Goal: find the thickness of a film with (10-10) faces at which MgTe (wurtzite) has a band gap of 2.847 eV, within 0.020 eV. We use PBE calculations in VASP 6.6.1. Values are available at 4, 8, 12 and 16 Å. Other settings have no entries.

Run 1 is at 8 Å. The result is 2.481 eV.

This is too low. One run does not show which way to go, so a second run is made at 4 Å. It gives 2.840 eV. This is close enough to 2.847 eV. The search is complete.